Here we search 14 crystals that contain niobium for a transverse speed of sound of 2.8 km/s. The tolerance is 0.1 km/s. We calculate one candidate after the other with r2SCAN in the unnamed plane-wave code. We already know the mean nearest-neighbour distance of each candidate from earlier calculations:

<table>
<tr><th>candidate</th><th>mean nearest-neighbour distance (Å)</th></tr>
<tr><td>NbVCS (R3m)</td><td>2.2288</td></tr>
<tr><td>Nb4Ru2CN (P-3m1)</td><td>2.3154</td></tr>
<tr><td>LuNbO4 (P2/c)</td><td>1.9595</td></tr>
<tr><td>NbW4Mo (C2/m)</td><td>2.7473</td></tr>
<tr><td>TiNbB (P3m1)</td><td>2.2285</td></tr>
<tr><td>HfNbC2 (I4_1/amd)</td><td>2.2750</td></tr>
<tr><td>TiNb2MoN4 (P3m1)</td><td>2.1824</td></tr>
<tr><td>ZrTi2NbN4 (P4mm)</td><td>2.1146</td></tr>
<tr><td>Nb6AlIr (Pm-3)</td><td>2.6284</td></tr>
<tr><td>Nb3Bi (Pm-3n)</td><td>2.7561</td></tr>
<tr><td>NbW4 (R-3m)</td><td>2.7502</td></tr>
<tr><td>TaNbC (P3m1)</td><td>2.1905</td></tr>
<tr><td>Nb3Ni (Pm-3n)</td><td>2.6097</td></tr>
<tr><td>TiNbMoC2 (R3m)</td><td>2.1311</td></tr>
</table>

We can lean on earlier results for crystals that contain niobium. In those, crystals with a larger mean nearest-neighbour distance mostly had a lower transverse speed of sound. The choice follows this trend.

Our first calculation is for Nb3Bi. It gives 2.6 km/s. The result is too low. We move to a smaller mean nearest-neighbour distance and take NbW4Mo (2.7473 Å). It gives 3.0 km/s. Too high. The next candidate should have a larger mean nearest-neighbour distance. We choose NbW4, whose mean nearest-neighbour distance is 2.7502 Å, and get 2.8 km/s. NbW4 gives 2.8 km/s. That meets the target of 2.8 km/s. It took three runs.